Finding the pressure that gives Y2AlBN4 (Cm) a target band gap

The question is at which pressure the band gap of Y2AlBN4 (Cm) reaches 3.727 eV, within 0.004 eV. I approached it with PBE0@PBE calculations in GPAW. These values refer to structures relaxed beforehand with r2SCAN. The available settings are limited to 0, 2.5, 5, 7.5 and 10 GPa, so the answer has to be taken from among these.

At 0 GPa, the calculation gives 3.601 eV. Since the starting point was an extreme setting and the result was too low, the search can only move in one direction. The next candidate is 2.5 GPa, and it yields 3.647 eV. Linearly, the target would be reached at about 6.8 GPa. The nearest setting available is 7.5 GPa, and it yields 3.725 eV. This agrees with 3.727 eV within the tolerance, so no further runs are needed.